## Choosing among crystals of four elements by band gap

In this exercise, the band gap of 9 crystals of four elements is calculated one candidate at a time, using PBE0 in VASP, until one comes within 0.200 eV of 5.048 eV. The geometries come from an earlier relaxation with PBEsol.

Each candidate is listed below together with its mean atomic mass, which is known in advance.

```
candidate	structure	mean atomic mass (u)
Y2AlGaN4	P2/m	41
MgHg3Se2S2	R3m	106
Sr2ZrTiO6	Fm-3m	41
SrCaHf2O6	Fm-3m	58
AlGa2InO6	R3	38
GaInSbAs	Pmm2	95
CsMg2TlCl6	P-6m2	60
AlGa4As4N	I-4m2	62
ScGaCu2O4	P-3m1	38
```

In earlier results for crystals of four elements, crystals with a higher mean atomic mass have usually had a smaller band gap. The search makes use of this trend. For GaInSbAs, the first candidate, the calculated band gap is 0.280 eV. The result is below the target, so we move to a crystal with a lower mean atomic mass. We choose Sr2ZrTiO6 (41 u), which gives 4.717 eV. The value lies below the target, and the next choice is therefore AlGa2InO6, with a lower mean atomic mass of 38 u. Its result is 5.174 eV. This is the crystal we were looking for, so the search stops here.